Here the task is to tune the pressure until the maximum zone-centre phonon frequency without LO shift of ZnSe (wurtzite) is 219.50 cm⁻¹, within 0.50 cm⁻¹. The runs are done with PBEsol in VASP. In this exercise, calculations are limited to 0, 0.5, 1 and 2 GPa.

The calculation at 0 GPa comes out at 213.96 cm⁻¹. With 0.5 GPa, the next run gives 216.72 cm⁻¹. This is the only direction left, because the first run used the last setting at one end of the range and its value was too low. A linear estimate based on the last two runs points to about 1.00 GPa. We take the nearest available setting, 1 GPa, which gives 219.52 cm⁻¹. We are within the tolerance now, so the search stops here after three runs.